### GaAlSb2 (P3m1): setting the minimum direct gap by adjusting the strain along [1-100] under uniaxial stress

The aim was a minimum direct gap of 0.165 eV for GaAlSb2 (P3m1), within 0.006 eV, by adjusting the strain along [1-100] under uniaxial stress. All runs were PBE calculations in PySCF. For the geometries, I used structures that had been relaxed with LDA beforehand. We can run at 0, +0.5, +1 and +1.5 %, but not at anything in between or beyond those.

The first run, at 0 %, gave 0.291 eV. The first run used a setting at one end of the range, and its result was too high. That leaves only the settings on one side, so I tried +0.5 % next, which gave 0.250 eV.

A straight line through the last two runs reaches the target at about +1.54 %. The nearest available setting is +1.5 %, which gave 0.165 eV. That falls within the tolerance, so no further runs were needed.